### Finding the biaxial strain in the (001) plane that sets the volume per atom of HfSi3O8 (P2)

For HfSi3O8 (P2), the biaxial strain in the (001) plane is changed until the volume per atom is 8.748 Å³, within 0.020 Å³. All runs are done with PET-OMat-S in UPET. Only the values -1.5, -0.75, 0, +0.75 and +1.5 % can be sampled in the calculations.

The first run, at 0 %, gives 8.926 Å³. The value so far is too high. We know that stretching a crystal usually gives it more volume. The next run therefore used -1.5 %. It gave 8.746 Å³. The result is within the tolerance, so the search stops. In total we made two runs.